## Lattice parameter a of Co2Ni2Pd (R-3m) as a function of pressure

At which pressure does the lattice parameter a of Co2Ni2Pd (R-3m) reach 2.55 Å, within 0.01 Å? Calculations with EAM in LAMMPS answer this. We can run the calculation at 0, 5, 10 and 20 GPa only.

We begin at 20 GPa and get 2.50 Å. The result is too low. Recall that pressure usually shortens the lattice parameters. We therefore try 10 GPa and get 2.53 Å. From the last two runs, a straight line puts the target at about 3.3 GPa. The nearest setting is 5 GPa. There we get 2.55 Å. This meets the target 2.55 Å. No further runs are needed.